You wanted to know at which share of La replaced by Y LaIO (P4/nmm) has a mean nearest-neighbour distance of 2.6437 Å, to within 0.0070 Å. I ran PBE+D3(BJ) in the unnamed plane-wave code at several settings to find out. Keep in mind that the calculations can only be done at 0, 25, 50, 75 and 100 %.

The run at 100 % came first, with 2.6119 Å. Because the starting run was at the edge of the settings and fell short, the candidates narrowed to one side. Running 75 % gave 2.6244 Å. Drawing a straight line through the last two results puts the target near 36 %, so I went to the closest setting, 25 %, and got 2.6753 Å. The last two runs, joined by a straight line, point to roughly 56 %. I used 50 %, the closest available, and it gave 2.6434 Å. With that, the target of 2.6437 Å is met within the tolerance, and the search is done.

In case it helps, the table below has each of these runs, in the order they were made.

| share replaced (%) | mean nearest-neighbour distance (Å) |
|---|---|
| 100 | 2.6119 |
| 75 | 2.6244 |
| 25 | 2.6753 |
| 50 | 2.6434 |